The question here is at which strain along [111] under uniaxial stress the volume per atom of Nb6AlSb (Pm-3) reaches 18.130 Å³, within 0.006 Å³. We'll answer it with PET-MAD-S 1.6 calculations in UPET 0.3.1. Keep in mind that the choices are 0, +0.5, +1 and +1.5 %. We can't do a run at any other setting.

At +0.5 %, the result is 18.148 Å³. We know that stretching a crystal usually gives it more volume. With the current value too high, the sensible next step is 0 %, and that gives 18.118 Å³. Neither 0 % nor +0.5 % gets within the tolerance of the target, even though 18.130 Å³ falls between their results and there is no setting in between. Of the two, 0 % comes closest, at 18.118 Å³. Drawing a line between them, we'd expect to reach the target near +0.20 %.